This search targets a minimum direct gap of 2.5 eV, within 0.1 eV, among 11 crystals of space group R-3m. Each candidate is calculated separately with rSCAN in VASP. Known values of mean atomic mass for the candidates are as follows.

\begin{tabular}{lr}
\hline
candidate & mean atomic mass (u) \\
\hline
SiGe & 50 \\
Ba2NCl & 81 \\
CaSnS2 & 56 \\
ZrGeO4 & 38 \\
Ba2PCl & 85 \\
Ba2AsCl & 96 \\
RbBiS2 & 90 \\
LiSbTe2 & 96 \\
KLaO2 & 53 \\
Pb2SeS & 131 \\
Ba2SbCl & 108 \\
\hline
\end{tabular}

Guided by earlier results for crystals of space group R-3m, in which the minimum direct gap is mostly smaller where the mean atomic mass is higher, the search proceeds accordingly.

We start with Ba2NCl, which gives 1.2 eV. Since the value lies below the target, we choose ZrGeO4, a crystal with a lower mean atomic mass (38 u). It returns 2.5 eV. This crystal meets the target of 2.5 eV within the tolerance, so the search stops here.